Calculations with MACE-MPA-0+D3(BJ) in MACE, one candidate at a time, look for a formation energy of -0.723 eV/atom within 0.020 eV/atom among 9 crystals of space group P3m1 that contain sulfur.

Each candidate with its mean atomic mass, known beforehand:

<table>
<tr><th>candidate</th><th>mean atomic mass (u)</th></tr>
<tr><td>PtSnS4</td><td>74</td></tr>
<tr><td>Al4TeSe2S</td><td>53</td></tr>
<tr><td>ZnHgS2</td><td>83</td></tr>
<tr><td>Mg3SeS2</td><td>36</td></tr>
<tr><td>In4TeSe2S</td><td>97</td></tr>
<tr><td>Al4Se3S</td><td>47</td></tr>
<tr><td>Ga4TeSe2S</td><td>75</td></tr>
<tr><td>Al8Te2Se3S3</td><td>50</td></tr>
<tr><td>MgZnSeS</td><td>50</td></tr>
</table>

Previous results for crystals of space group P3m1 that contain sulfur mostly pair a higher mean atomic mass with a higher formation energy, and candidates are chosen accordingly.

Starting with Ga4TeSe2S: formation energy -0.534 eV/atom.

The value is above the target, so the next candidate has a lower mean atomic mass. This is Al4TeSe2S (53 u), which gives -0.590 eV/atom.

Above the target, so a lower mean atomic mass is tried next. Al4Se3S, at 47 u, gives -0.712 eV/atom.

Close enough to -0.723 eV/atom, so this is the crystal sought.